Take 9 crystals of three elements. We look for a maximum zone-centre phonon frequency without LO shift of 704.6 cm⁻¹, with a tolerance of 10.0 cm⁻¹. We calculate one crystal after another with r2SCAN in the unnamed code. The table below lists the mean nearest-neighbour distance for each candidate. These values come from earlier calculations.

| candidate | structure | mean nearest-neighbour distance (Å) |
|---|---|---|
| ScAl2N3 | P3m1 | 1.9189 |
| InAuO | P-42m | 2.1015 |
| ZrGeO4 | P4/mmm | 2.1197 |
| Si2GeC | P3m1 | 2.0540 |
| CrAg2O4 | Cmcm | 1.8330 |
| Zn6SnO8 | Fm-3m | 2.1042 |
| Mg4Te3Se | P-4m2 | 2.7238 |
| LaTa3O9 | Pnma | 1.9979 |
| Ge3Se4O2 | P1 | 2.0402 |

Earlier results give us a hint for crystals of three elements. Those with a larger mean nearest-neighbour distance mostly have a lower maximum zone-centre phonon frequency without LO shift. We let this guide the choice.

We calculate Mg4Te3Se first and get 296.2 cm⁻¹.

Below target. We go to ZrGeO4, with its smaller mean nearest-neighbour distance of 2.1197 Å, and get 707.7 cm⁻¹.

This is close enough to 704.6 cm⁻¹. So this crystal is the one we wanted.